# On the pressure required for a prescribed lattice parameter c of Ti2O (CdI2 type)

The aim is to identify the pressure for which Ti2O (CdI2 type) exhibits a lattice parameter c of 4.743 Å within 0.002 Å. The calculations employ PET-OMat-S as implemented in UPET. The set of settings at which runs were possible comprises 0, 2, 4 and 6 GPa and no others.

An initial calculation at 2 GPa yields 4.774 Å. The value obtained so far is too high. Since pressure usually shortens the lattice parameters, the next run used 6 GPa, which gave 4.744 Å. This value lies within the tolerance, and the search therefore ends after two runs.